### Tuning the volume per atom of Nd2NiO4 (I4/mmm) by biaxial strain in the (110) plane

The aim here is to find the biaxial strain in the (110) plane at which the volume per atom of Nd2NiO4 (I4/mmm) reaches 12.248 Å³, within 0.040 Å³. The calculations use PBEsol in VASP. Only the settings -2, -1, 0, +1 and +2 % were available for the calculations.

The first run, at 0 %, gives 12.424 Å³. The value so far is too high. Since stretching a crystal usually gives it more volume, the next setting should lie on the side that corrects this, so we try -2 %, which gives 12.073 Å³.

Going by a straight line through the last two runs, the target lies at about -1.0 %. So the next run is at -1 %, the nearest possible setting, which gives 12.246 Å³. That is close enough to the target of 12.248 Å³, and the search stops after three runs.

For reference, every run from this section is collected in the following table, in the order it was carried out.

```
strain (%)  volume per atom (Å³)
0                         12.424
-2                        12.073
-1                        12.246
```